# Screening crystals that contain aluminium by their band gap

The task is to pick, from 12 crystals that contain aluminium, one with a band gap of 0.47 eV, allowing 0.10 eV either way. The band gap of each candidate is calculated with PBE in Quantum ESPRESSO, one at a time. The structures themselves come from an earlier relaxation with PBEsol, not from the method used for the properties. We do not need to calculate the mean atomic mass, because it is already known for all candidates, and the table lists it.

| candidate | mean atomic mass (u) |
|---|---|
| Hf5Al2C3 (R-3m) | 98 |
| AlInAs2 (R3m) | 73 |
| La3TiAl2O9 (P4/mmm) | 44 |
| Al2CuAg2 (I4/mmm) | 67 |
| AlGa5N6 (Cm) | 38 |
| Al2SbAs (P-4m2) | 63 |
| GaAl3N4 (Cm) | 26 |
| LaAlH6 (R-3m) | 21 |
| AlAs (zinc blende) | 51 |
| Al3AsPN (P3m1) | 33 |
| ScAl2BiO6 (P-3m1) | 40 |
| LaAl3 (P6_3/mmc) | 55 |

For crystals that contain aluminium, earlier results show that the mean atomic mass and the band gap mostly move in opposite directions, so that a higher mean atomic mass goes with a smaller band gap. We used this trend to pick the next candidate.

1. First we calculate AlGa5N6, which gives 2.29 eV.
2. The result is above the target. Following the rule of thumb, we turn to a higher mean atomic mass and try AlInAs2 (73 u), which gives 0.47 eV.

So this is the crystal that was sought, and the search ends at this point.